# Finding a crystal with a given band gap among crystals with the zinc-blende structure

Of 11 crystals with the zinc-blende structure, one was sought with a band gap of 0.465 eV, within 0.100 eV. The band gap was calculated candidate by candidate, using B3LYP in PySCF 2.15.1. The calculations started from structures already relaxed with r2SCAN.

Candidates, with their mean atomic mass already known:

```
candidate  mean atomic mass (u)
GaN                        41.9
GaSb                       95.7
AlP                        29.0
BP                         20.9
GaAs                       72.3
SiGe                       50.4
BAs                        42.9
HgSe                      139.8
AlAs                       51.0
AlSb                       74.4
SiSn                       73.4
```

Previous results for crystals with the zinc-blende structure had shown that the band gap was mostly smaller where the mean atomic mass was higher. This was used to pick candidates. The first crystal calculated was BP, with a result of 2.757 eV. The last result was above the target. Next was GaSb, chosen for its higher mean atomic mass of 95.7 u, and it gave 0.891 eV. Since the value was too high, the next candidate needed a higher mean atomic mass. HgSe, at 139.8 u, was run and gave 0.000 eV. The search ended without a match. The results so far and the rule guiding the search indicated that the wanted crystal should have a mean atomic mass between 95.7 u and 139.8 u, but none of the untried candidates fell in that range. The closest result was that of GaSb, at 0.891 eV.